Among 12 crystals of space group R-3, a crystal with a formation energy of −1.154 eV/atom ± 0.100 eV/atom is sought. Candidates are calculated one after another using VASP 6.6.1 at the r2SCAN level.

The following values of volume per atom were taken from earlier calculations on the candidates.

```
candidate    volume per atom (Å³)
NbAl10W                    15.507
LiAlC2O6                    8.621
KAsF6                      13.593
CdPbO3                     14.117
AlGa3O6                     9.406
AgNbO3                     13.490
TiFeBi2O6                  12.447
CuAg3Au2Sn6                22.468
CdGeO3                     11.417
NbCuO3                     11.368
SrSc2FeO6                  12.525
TaW6                       16.202
```

Among crystals of space group R-3, a larger volume per atom has mostly been found together with a higher formation energy in earlier results, and the search is guided accordingly.

AgNbO3 was calculated first and yielded −2.130 eV/atom. To bring the value up, the next pick had a larger volume per atom. It was TaW6, whose volume per atom was 16.202 Å³, and the result was −0.053 eV/atom. Joining the last two results by a straight line, the target corresponds to a volume per atom of approximately 14.764 Å³. The calculation for CdPbO3, the nearest remaining candidate at 14.117 Å³, gave −1.149 eV/atom. The search concludes with CdPbO3, for which −1.149 eV/atom is obtained, within tolerance of the target.